Which share of In replaced by Ga brings the longitudinal speed of sound of InAs (zinc blende) to 4.04 km/s, within 0.03 km/s, can be answered with PET-OMat-S calculations in UPET, and that is what was done here. Runs are only possible at 0, 25, 50, 75 and 100 %, so the answer has to come from one of those settings.

A first calculation at 0 % comes out at 3.98 km/s. The first run used the setting at the very end of the range, and its result was too low, so the search continued with the settings on the only side left, beginning with 25 %. It gave 4.06 km/s. That is within the tolerance of the target, so the search stops here. An interpolation between the calculated points places exactly 4.04 km/s at about 18.8 %.